Goal: among 10 crystals that contain chlorine, find one with a longitudinal speed of sound of 2.2 km/s within 0.1 km/s. Each candidate is calculated in turn with PBE using GPAW 26.7.0.

Already known for every candidate is its mean atomic mass, given here.

```
candidate,mean atomic mass (u)
NaCl (rock salt),29.2
Tl3Br2Cl (P-6m2),134.7
K5Br2Cl3 (C2/m),46.2
LiCl (rock salt),21.2
K2HCl (R-3m),28.7
TlCl (rock salt),119.9
Na4Cl3F (Pm-3m),27.2
Ag4I3Cl (Pm-3m),106.0
KCl (rock salt),37.3
LiAgCl2 (P4/mmm),46.4
```

Earlier results for crystals that contain chlorine show that those with a higher mean atomic mass mostly have a lower longitudinal speed of sound. This guides the choice. First up: LiAgCl2, with a longitudinal speed of sound of 3.7 km/s. Above target, so the search moves to a higher mean atomic mass: Ag4I3Cl at 106.0 u gives 2.8 km/s. With the value too high, Tl3Br2Cl is tried next for its higher mean atomic mass of 134.7 u. Result: 2.0 km/s. Linear estimate: a mean atomic mass near 127.5 u. The closest remaining candidate is TlCl at 119.9 u, which yields 2.2 km/s. With a result matching 2.2 km/s, this crystal is the one looked for. It took four runs.